# Screening crystals of space group R-3m that contain platinum to match a target mean nearest-neighbour distance

Which of 11 crystals of space group R-3m that contain platinum had a mean nearest-neighbour distance of 2.749 Å, within 0.030 Å? To find out, we calculated the mean nearest-neighbour distance of one candidate at a time, using PBEsol in SIESTA 5.4.2. To guide the search, we used the mean atomic mass, which was already known for all candidates. The table below gives it.

```
candidate   mean atomic mass (u)
BaPt4O8                    80.43
CoPtSe2                   102.99
AuPt4                     195.46
Li2Zn4PdPt                 72.11
Ni3Pt                      92.79
FePt3                     160.27
CuPt                      129.31
CoPtO2                     71.50
NiPt                      126.89
YPt3B                     136.99
MgPtO2                     62.85
```

From earlier results we knew that, for crystals of space group R-3m that contain platinum, the mean nearest-neighbour distance mostly rose with the mean atomic mass. So when we needed a larger mean nearest-neighbour distance, we looked at candidates with a higher mean atomic mass.

The search started with FePt3. The calculation gave 2.636 Å. This was too low, so next we chose a crystal with a higher mean atomic mass: AuPt4, whose mean atomic mass is 195.46 u. It gave 2.768 Å. This crystal met the target of 2.749 Å within the tolerance, so we stopped.